This search goes through 11 crystals of space group P6/mmm that contain cobalt looking for a maximum zone-centre phonon frequency without LO shift of 343.58 cm⁻¹ (tolerance 6.00 cm⁻¹). Each candidate is calculated on its own, using PET-OMat-S in UPET.

For a start, here is the volume per atom of each candidate from earlier calculations.

| candidate | volume per atom (Å³) |
|---|---|
| CaTiCo10 | 13.119 |
| LuCo3Ag2 | 15.990 |
| Co6MoSi6 | 11.678 |
| TmCo3Ag2 | 16.118 |
| LuCo5 | 13.361 |
| YCo6Ge6 | 13.593 |
| MgGa6Co6 | 13.438 |
| CaZrCo10 | 13.387 |
| ScCo3P2 | 12.486 |
| CaLi9Co2 | 17.679 |
| KCo2Hg9 | 25.054 |

The choice is guided by earlier results for crystals of space group P6/mmm that contain cobalt, where a larger volume per atom mostly came with a lower maximum zone-centre phonon frequency without LO shift.

Starting with YCo6Ge6: 334.91 cm⁻¹. Below target. Next is CaTiCo10, with a smaller volume per atom (13.119 Å³). Result: 342.13 cm⁻¹. That settles it: this is the crystal we were looking for.